The search concerns 13 crystals that contain strontium. The aim is to find one with an elastic constant C12 of 65.9 GPa ± 3.0 GPa, calculating the candidates one at a time with SevenNet-0 in SevenNet.

Values of the volume per atom from earlier calculations are given below for all candidates.

```
candidate   structure  volume per atom (Å³)
SrZrS2F2         P4mm                 16.73
SrZrTi2O6      P4/mmm                 11.88
Sr4Hf3O10      I4/mmm                 14.74
SrCaBi         I4/mmm                 37.06
Sr2CuTeO6       Fm-3m                 12.93
SrRuO3         P4/mbm                 12.56
SrCaCo8Sn4       I422                 16.99
BaSrGe2O6      P4/mmm                 12.07
BaSrNb2O6       Fm-3m                 14.01
Sr2InPO6        Fm-3m                 11.86
Sr2CaO3         P-3m1                 16.45
SrCaTi2O6      P4/mmm                 12.02
Sr3BPO3      P6_3/mmc                 19.60
```

For crystals that contain strontium, earlier results indicate that the elastic constant C12 is mostly lower where the volume per atom is larger. This serves as a guide.

SrZrTi2O6 is calculated first and gives an elastic constant C12 of 118.1 GPa.

The value lies above the target. Next comes Sr3BPO3, which has a larger volume per atom, namely 19.60 Å³, and gives 41.4 GPa.

A straight line through the two most recent points reaches the target at a volume per atom of roughly 17.13 Å³. The nearest candidate left is SrCaCo8Sn4, at 16.99 Å³, and its result is 67.6 GPa.

This is the crystal sought. The search ends after three runs.